**Finding the share of Cl replaced by Br at which AuCl (I4_1/amd) attains a chosen band gap**

I sought the share of Cl replaced by Br at which the band gap of AuCl (I4_1/amd) reaches 1.927 eV within 0.010 eV, using r2SCAN+D3(BJ) calculations in GPAW. I took the crystal structures from earlier relaxations performed with PBE+D3(BJ). Calculations can be carried out only at the following settings: 0, 25, 50, 75 and 100 %.

The first run, at 0 %, gave 1.882 eV.

My first run, at an end of the range of settings, fell short of the target. With every remaining setting on one side of it, I continued with 25 % and obtained 1.923 eV.

The result agrees with the target within the tolerance, and the search was complete after two runs.